Which of 13 crystals of space group R-3m has a longitudinal speed of sound of 3.8 km/s, within 0.2 km/s, is examined here with PBE in VASP, the longitudinal speed of sound being calculated for one candidate at a time.

As a starting point, the volume per atom of each candidate, as determined in earlier calculations, is shown below.

```
candidate   volume per atom (Å³)
Pb2SeS                    28.537
KSbS2                     26.614
Cu3AgO2                   14.743
Bi                        36.833
Li2TaCo3O8                 9.900
ZrTaSi2                   18.279
Cs2Rb2PI                  56.336
Y2ScInN4                  13.488
Sn2SeS                    26.400
ZrGeN2                    13.106
PbSnS2                    26.047
Ge2SeS                    21.361
Pb2TeS                    31.009
```

The choice of candidates was guided by earlier results for crystals of space group R-3m, according to which those with a larger volume per atom mostly show a lower longitudinal speed of sound.

The first crystal examined is Bi, and its longitudinal speed of sound is 2.2 km/s.

The value is too low, and PbSnS2, having a smaller volume per atom of 26.047 Å³, is therefore examined. It gives 3.9 km/s.

This crystal meets the target within the tolerance and is thus the one being looked for.